For Ru (hcp), the pressure is varied until the density comes to 12.75 g/cm³ within 0.01 g/cm³. Method: PBEsol, program: VASP. Only the settings 0, 1.5, 3 and 4.5 GPa are available for calculation.

Starting at 0 GPa, a value of 12.61 g/cm³ is found.

Result so far: too low. It is known that pressure raises the density. Accordingly, 1.5 GPa was run next and gave 12.66 g/cm³.

The last two runs, joined by a straight line, put the target near 4.2 GPa. At 4.5 GPa, the nearest available setting, 12.77 g/cm³ is obtained.

The runs at 1.5 GPa and 4.5 GPa lie on either side of the target, so 3 GPa is tried. 12.71 g/cm³ is obtained.

The target of 12.75 g/cm³ is bracketed by the results for 3 GPa and 4.5 GPa, and these settings are neighbours, but both results are outside the tolerance. The search therefore ends without a setting. The closest result is 12.77 g/cm³, obtained with 4.5 GPa. A straight line between the two results gives about 4.0 GPa.